## Volume per atom and the pressure of Hf (bcc)

The aim of this series of runs is to find the volume per atom at which the pressure of Hf (bcc) reaches 4.2 GPa, within 1.0 GPa. Each run is a BLYP calculation in the unnamed code. The settings available for runs are 20.154, 21.071, 21.987, 23.523, 23.819 and 25.651 Å³, and each run uses exactly one of them.

The search begins at 25.651 Å³, where the result is −8.8 GPa. The result up to here was too low. Given that a smaller volume means a higher pressure, the appropriate next setting was 21.987 Å³, and it gave 4.3 GPa. This meets the target of 4.2 GPa within the tolerance, and the search stopped after two runs in total. An interpolation between the runs places the setting for exactly 4.2 GPa at about 22.015 Å³.